This search goes through 12 crystals of two elements for a mean nearest-neighbour distance of 1.76 Å, within 0.03 Å. revPBE calculations in GPAW treat one candidate at a time. Each candidate's mean atomic mass, known beforehand, is given below.

\begin{tabular}{lrr}
\hline
candidate & structure & mean atomic mass (u) \\
\hline
PtH & rock salt & 98.04 \\
YPt5 & P6/mmm & 177.38 \\
TaNb3 & Fm-3m & 114.92 \\
GeO2 & P6\_222 & 34.88 \\
InSb & CsCl type & 118.29 \\
Si3Ge & P-4m2 & 39.22 \\
PtSn & NiAs type & 156.90 \\
FePt3 & Cu3Au type & 160.27 \\
BaSi2 & CdI2 type & 64.50 \\
NbW2 & P-3m1 & 153.53 \\
TaAl2 & fluorite & 78.30 \\
NbCu & CsCl type & 78.23 \\
\hline
\end{tabular}

For crystals of two elements, earlier results link a higher mean atomic mass to a larger mean nearest-neighbour distance in most cases, which helps pick the next candidate.

The search starts with BaSi2, which gives 2.76 Å.

Above the target. GeO2 has a lower mean atomic mass, 34.88 u, and gives 1.77 Å.

The result lies within the tolerance, so this is the crystal being sought.